At which biaxial strain in the (001) plane does the mean nearest-neighbour distance of HfNbO4 (P-4m2) come to 2.047 Å, within 0.002 Å? This is answered with calculations in VASP 6.6.1, using PBE. Runs can be carried out at -2, -1, 0, +1 and +2 % and at no other settings.

At -2 %, the first run gives 2.030 Å. At this point the value is too low. The relevant fact is that stretching a crystal usually moves its atoms apart. This points to 0 % as the next setting. The run gives 2.051 Å. The results at -2 % and 0 % bracket the target. So -1 %, between these two, is tried next. It gives 2.042 Å. Between -1 % and 0 % the result passes the target of 2.047 Å. Neither of these neighbouring settings lands within the tolerance. There is no further setting between them. The closest is 0 %, giving 2.051 Å. Linear interpolation places the target at about -0.4 %.